We set out to find which of 12 point defects in crystals that contain sulfur has a change in volume per atom of -0.5 %, within 0.1 %, calculating the change in volume per atom with PBE+D3(BJ) in VASP for one candidate at a time.

Previous calculations provide the distance to the site's neighbours for all candidates, which are summarised in the table that follows.

| candidate | crystal structure | defect | mean distance to neighbours (Å) |
|---|---|---|---|
| Hf2SnS6 | P-3m1 | Br-doped, cell of 36 atoms | 2.7689 |
| Hf3ReS8 | P-6m2 | In-doped, cell of 36 atoms | 2.6359 |
| ZrPdWS6 | Cm | Se-doped, cell of 27 atoms | 2.6245 |
| Nb2CS2 | R-3m | 25% Ta | 2.3475 |
| ZrMoS4 | P-6m2 | Ti-doped, cell of 24 atoms | 2.4266 |
| HfMoS4 | P-6m2 | 6.25% Bi | 2.8889 |
| NbMoSe2S2 | P-6m2 | In-doped, cell of 24 atoms | 2.5971 |
| HfSnSe3S | P3m1 | 8.33% Br | 2.7960 |
| Mo2TeS3 | Imm2 | Sb-doped, cell of 24 atoms | 2.7811 |
| W2SeS3 | P3m1 | 16.7% P | 2.4128 |
| VMoS4 | P-3m1 | 4.17% P | 2.3579 |
| TiSnTeS3 | P3m1 | 16.7% P, −0.5% biaxial strain in the (0001) plane | 2.6550 |

Within point defects in crystals that contain sulfur, earlier results show the distance to the site's neighbours and the change in volume per atom rising together for the most part, with a larger distance to the site's neighbours mostly meaning a larger change in volume per atom, and this informed the order of the search.

We began with HfSnSe3S with 8.33% Br and obtained a change in volume per atom of -0.1 %. This is too high, so we turned next to a crystal with a smaller distance to the site's neighbours, namely Br-doped Hf2SnS6, whose distance to the site's neighbours is 2.7689 Å. It gave 0.5 %. With Br-doped Hf2SnS6, the result moved away from the target instead of toward it, a reminder that the distance to the site's neighbours does not decide everything. The search continued. Since the value lay above the target, the next candidate was In-doped Hf3ReS8, which has a smaller distance to the site's neighbours of 2.6359 Å, and its calculation returned -0.3 %. Following a straight line through the previous two results, we looked for a distance to the site's neighbours near 2.6026 Å. The best match left was In-doped NbMoSe2S2, with 2.5971 Å, and it gave 2.6 %. The calculation for In-doped NbMoSe2S2 did not follow the rule of thumb and led away from the target, so the distance to the site's neighbours cannot be the whole story. We pressed on with the remaining candidates. Since the value lay above the target, the next candidate was VMoS4 with 4.17% P, which has a smaller distance to the site's neighbours of 2.3579 Å, and its calculation returned -0.6 %. That matches the target of -0.5 %, and the search was complete.